## Picking a crystal by its band gap from crystals that contain zinc

Which of 9 crystals that contain zinc has a band gap of 1.6 eV, within 0.1 eV? I calculate the band gap with revPBE+D3(BJ) in Quantum ESPRESSO, one candidate at a time. For the structures themselves I relied on a prior relaxation with PBE+D3(BJ).

Below is the mean atomic mass of all candidates, known before the search.

```
candidate        mean atomic mass (u)
ZnHgAsI (P3m1)                    117
MgZnH4O4 (P2/m)                    16
ZnPbSeS (P3m1)                     96
ZnBeTeSe (Pmm2)                    70
CaZnAsI (P3m1)                     77
Zn2PI (R3m)                        72
ZnCdAsI (P3m1)                     95
ZnSnO2 (P4mm)                      54
MgZnAsI (P3m1)                     73
```

In earlier results for crystals that contain zinc, the mean atomic mass and the band gap mostly move in opposite directions: a higher mean atomic mass usually means a smaller band gap. I let this guide the search.

I start with MgZnH4O4. The calculation gives 3.3 eV.

This is too high, so I take a crystal with a higher mean atomic mass next: ZnSnO2, whose mean atomic mass is 54 u. It gives 1.6 eV.

That fits 1.6 eV within the tolerance, and the search ends after two runs.